**Search among films with (001) faces for a prescribed electron affinity**

Which of 15 films with (001) faces has an electron affinity of 4.1 eV within 0.1 eV? To answer this, the electron affinity was calculated candidate by candidate using LDA in VASP. Prior to these calculations, the crystal structures were relaxed with PBE. The candidates and their band gaps, as obtained in earlier calculations, are as follows.

| candidate | crystal structure | film | band gap (eV) |
|---|---|---|---|
| CsAlBr4(001) | Pnma | 10.3 Å | 4.05 |
| MgGeO3(001) | C2/m | 11.8 Å | 2.41 |
| ScTaO4(001) | P2/c | 10.3 Å | 3.18 |
| Sn(001) | diamond | 10.0 Å, H-capped | 0.39 |
| Sc4InN5(001) | I4/m | 6.8 Å | 1.11 |
| HfTiO4(001) | P2_1/c | 10.4 Å | 2.54 |
| WPbO4(001) | I4_1/a | 12.3 Å | 3.23 |
| Sr2Ca3Br10(001) | – | 11 Å, Sr at the surface | 3.90 |
| SiGeO4(001) | P2_1 | 21.4 Å | 2.41 |
| ZrO2(001) | P2_1/c | 8.0 Å | 3.80 |
| Ge(001) | diamond | 10.1 Å, H-capped | 0.73 |
| Ga2O3(001) | C2/m | 11.4 Å | 0.91 |
| HfO2(001) | Pbca | 10.2 Å | 3.48 |
| Zr3HfO8(001) | Immm | 10.4 Å | 2.54 |
| ZrHfO4(001) | P2_1/c | 5.4 Å | 3.38 |

Earlier results for films with (001) faces show that those with a larger band gap mostly have a smaller electron affinity. This trend guided the choice of candidates.

The calculation for Sn(001), taken first, yields 4.6 eV.

Too high. Moving to a larger band gap, the next candidate is Ga2O3(001) (0.91 eV), which yields 6.2 eV.

The result for Ga2O3(001) moved away from the target, contrary to the rule of thumb, so the band gap alone does not determine the outcome. The search was continued. Since the value exceeds the target, HfO2(001) was taken next because of its larger band gap of 3.48 eV. The result is 4.1 eV.

This crystal is the one sought, and the search ends after three runs.